The task is to identify, from 11 films with (010) faces, a crystal whose ionisation energy equals 7.5 eV within 0.1 eV. I proceed candidate by candidate, calculating the ionisation energy with HSE06@PBE in GPAW. The crystal structures used here had previously been relaxed with PBEsol.

For each candidate I already have the band gap from previous calculations, which the following table lists.

```
candidate        crystal structure                     film  band gap (eV)
Al2GaIn2P5(010)                 Cm                    4.0 Å           2.71
Ga2SiGeO7(010)                  Cm                    8.2 Å           4.64
MgZn2SnO4(010)                   –  11 Å, Sn at the surface           2.95
HfO2(010)                   P2_1/c                    7.8 Å           3.36
GaInS3(010)                     Cc                    6.7 Å           2.67
GaInN2(010)                 Pmc2_1                    5.8 Å           1.82
Si2N2O(010)                 Cmc2_1                   11.0 Å           4.63
RbInBr4(010)                P2_1/c                    7.2 Å           3.81
LiGaS2(010)                 Pna2_1                    7.9 Å           4.03
Mg3Cd2O5(010)                 Immm                    8.9 Å           3.10
BiSbSe3(010)                    Cc                   11.2 Å           1.49
```

In earlier results for films with (010) faces, the band gap and the ionisation energy have mostly risen together, a larger band gap going with a higher ionisation energy. I follow this trend in picking the next candidate.

1. I began with Al2GaIn2P5(010), for which the ionisation energy comes out as 6.1 eV.
2. The result is below the target. Moving to a larger band gap, I took LiGaS2(010), at 4.03 eV, which gives 7.1 eV.
3. A linear estimate from the last two results places the target near a band gap of 4.56 eV. The closest remaining candidate is Si2N2O(010) (4.63 eV), which gives 7.5 eV.

With this, I have found the crystal sought. The search took three runs.